Strain normal to the plane of NbV2MoO8 (Cmmm) as a function of biaxial strain in the (100) plane

The task is to find the biaxial strain in the (100) plane at which NbV2MoO8 (Cmmm) has a strain normal to the plane of −0.68 %, within 0.07 %. The runs use PBE in VASP. The set of possible settings is fixed. It consists of -2, -1, +1 and +2 %.

A first calculation at −1 % yields 0.33 %. Because a crystal that is stretched in a plane usually gets thinner across it and the current value is too high, the next setting to try is +1 %. This yields −0.33 %.

By a linear estimate the target lies near +2.1 %. The nearest setting available is +2 %. Result: −0.64 %. The tolerance is met. The search stops here.

For reference, all runs are shown below in order of execution.

```
strain (%)  normal strain (%)
−1                       0.33
1                       −0.33
2                       −0.64
```